I want to find which of 16 crystals of space group P-3m1 has a maximum zone-centre phonon frequency without LO shift of 153.59 cm⁻¹, within 20.00 cm⁻¹. I calculate the maximum zone-centre phonon frequency without LO shift one candidate at a time with PET-OMat-S in UPET 0.3.1. The mean nearest-neighbour distance of each candidate is known from earlier calculations:

| candidate | mean nearest-neighbour distance (Å) |
|---|---|
| TiMnP2 | 2.406 |
| Mg2CdBi2 | 3.054 |
| NaLiCu2Te2 | 2.768 |
| CrCuTe2 | 2.784 |
| HfTa2C3 | 2.255 |
| Fe2Ni3 | 2.493 |
| CeIn2As2 | 2.881 |
| Rb4PdPtC4 | 2.189 |
| Al6Cu2Pt | 2.515 |
| Ti3Cu2Mo | 2.663 |
| HfMoN2 | 2.234 |
| CuPtSn2 | 2.690 |
| Ni2RuSi6 | 2.368 |
| Sc5FeN6 | 2.196 |
| Co3B | 2.127 |
| ZrRu2N3 | 2.140 |

The choice is guided by earlier results for crystals of space group P-3m1, where a larger mean nearest-neighbour distance has mostly come with a lower maximum zone-centre phonon frequency without LO shift.

My first calculation is for Fe2Ni3. The result is 292.31 cm⁻¹.

To bring the value down I go to a larger mean nearest-neighbour distance: Al6Cu2Pt at 2.515 Å gives 283.05 cm⁻¹.

That is too high, so I take a crystal with a larger mean nearest-neighbour distance: Ti3Cu2Mo, with 2.663 Å. It gives 236.94 cm⁻¹.

Going by a straight line through the last two results, the target lies near a mean nearest-neighbour distance of 2.931 Å. The closest remaining candidate is CeIn2As2, at 2.881 Å, which gives 152.71 cm⁻¹.

I stopped here, since this crystal fits the target of 153.59 cm⁻¹.